The goal is the biaxial strain in the (110) plane at which Al3GaIn2P6 (P-4m2) has a volume per atom of 21.26 Å³, to within 0.03 Å³. Each run uses PBEsol in the unnamed plane-wave code. The choice of setting is limited to -3, -2, -1 and 0 %.

At 0 %, the result is 21.91 Å³. The value so far is too high. Since stretching a crystal usually gives it more volume, the next setting is −2 %. It gives 21.48 Å³. By a linear estimate, the target lies at about −3.0 %. The closest available setting is −3 %, and it gives 21.24 Å³. This meets the target, 21.26 Å³, within the tolerance. The search took three runs.